## Ca4BiSbO (I4mm): search over share of Bi replaced by P for a target mean nearest-neighbour distance

Goal: a mean nearest-neighbour distance of 2.60 Å for Ca4BiSbO (I4mm), within 0.01 Å, by tuning the share of Bi replaced by P. Calculations: PBEsol in VASP. Runs are possible at 0, 33.3, 66.7 and 100 % and at no other setting.

At 33.3 % the result is 2.63 Å. Above target. One run is not enough to choose a direction, so next is 100 %, giving 2.57 Å. The last two runs, joined by a straight line, point to about 67 %. The closest I can take is 66.7 %, which gives 2.60 Å. This is within tolerance, so the search ends after three runs.